## Finding the strain along [100] under uniaxial stress at which AlGaIn4P6 (Cm) attains a chosen minimum direct gap

At what strain along [100] under uniaxial stress does AlGaIn4P6 (Cm) reach a minimum direct gap of 0.86 eV, within 0.01 eV? I addressed this with a series of rVV10 calculations in VASP. I took the crystal structures from earlier relaxations performed with PBEsol. Calculations can be carried out only at the following settings: -3, -1.5, 0, +1.5 and +3 %.

I began at 0 % and obtained 0.92 eV. With the result above the target and no direction yet known, I tried +3 % next, which gave 0.80 eV. A straight line through the last two runs reaches the target at about +1.5 %. The nearest available setting is +1.5 %, which gave 0.87 eV. This lies within the tolerance around the target of 0.86 eV, so I ended the search after three runs.